Band gap across crystals that contain aluminium: locating a match

The search covers 13 crystals that contain aluminium. Goal: a band gap of 4.35 eV, within 0.20 eV. Each candidate is run separately with GLLB-SC in GPAW. Before these calculations, all structures had been relaxed with PBE.

Each candidate comes with a known mean atomic mass, as follows:

```
candidate     structure  mean atomic mass (u)
Al2Ga3InN6           Cm                  38.5
ZnAl2Se4            I-4                  62.2
AlNO4               I-4                  17.5
AlGa2InAs2P2         Pm                  61.6
YAl2N3               Cm                  30.8
ScAl2GaN4            Cm                  28.1
AlInO3              R3c                  38.0
NbAlPb2O6        P4/mmm                  63.0
AlGaO3               R3                  28.9
AlGa3In2N6           Cm                  45.8
Al2GaN3              Cm                  27.6
InAlN2           Pmc2_1                  42.5
AlAuAsI             R3m                 106.4
```

Among crystals that contain aluminium, those with a higher mean atomic mass mostly have a smaller band gap, according to earlier results. The choice follows that.

A first run on AlGaO3 returns a band gap of 6.22 eV. To bring the value down, the next candidate has a higher mean atomic mass: AlGa3In2N6 (45.8 u). It returns 1.98 eV. Joining the last two results by a straight line points to a mean atomic mass of roughly 36.4 u. AlInO3 lies nearest with 38.0 u and yields 4.38 eV. The search ends here, after three runs. This crystal is the one sought.